Dependence of the band gap of MgSe (rock salt) on biaxial strain in the plane normal to [001]

The biaxial strain in the plane normal to [001] at which the band gap of MgSe (rock salt) reaches 1.79 eV, within 0.01 eV, is sought by calculations with PBEsol in the unnamed plane-wave code. No settings other than 0, +0.5, +2 and +3 % can be used for runs.

The initial calculation is performed at +2 % and yields 1.60 eV.

This is too low, and one run does not show which way to go, so a second run is made at +3 %. It gives 1.53 eV.

By linear estimate, the target should be reached at about −0.71 %. The next run is therefore made at 0 %, which gives 1.78 eV.

This lies within the tolerance of the target, and the search is stopped here.